Locating a crystal with a specified maximum gap near the Fermi level among point defects in crystals that contain lutetium

The question was which of 11 point defects in crystals that contain lutetium had a maximum gap near the Fermi level of 2.80 eV, within 0.10 eV. The maximum gap near the Fermi level was calculated for one candidate at a time with r2SCAN in VASP 6.6.1.

The table below lists the distance to the site's neighbours of the candidates, as obtained in earlier calculations.

```
candidate  crystal structure                      defect  mean distance to neighbours (Å)
LuVO4                 I4_1/a  Sc-doped, cell of 24 atoms                           2.2627
LuYTa2O8                  C2                     12.5% F                           2.1226
LuScTa2O8                 P2  Mo-doped, cell of 24 atoms                           1.9910
LuScB2S6                 R-3  Pb-doped, cell of 40 atoms                           2.8191
NaLuS2                  R-3m  As-doped, cell of 28 atoms                           2.8767
LuTlSe2                 R-3m                       25% P                           2.7916
Lu6WO12                  R-3                     8.33% S                           2.6103
LuAlO3                   R3c                    12.5% Cd                           2.1681
RbLuO2                  R-3m                    14.3% Hf                           2.1338
LuAl2BiO6                 R3  Sc-doped, cell of 40 atoms                           2.2020
LuYN2                  P-3m1                     16.7% S                           2.7474
```

For point defects in crystals that contain lutetium, a larger distance to the site's neighbours had mostly coincided with a smaller maximum gap near the Fermi level in earlier results, so candidates were selected with this in mind. For the first candidate, LuYN2 with 16.7% S, the calculation gave a maximum gap near the Fermi level of 0.58 eV. As the result lay below the target, Sc-doped LuAl2BiO6 was taken next for its smaller distance to the site's neighbours of 2.2020 Å, and it gave 3.88 eV. The result was too high. A candidate with a larger distance to the site's neighbours was therefore chosen, Lu6WO12 with 8.33% S at 2.6103 Å, and it gave 2.84 eV. This crystal met the target within the tolerance, which concluded the search after three runs.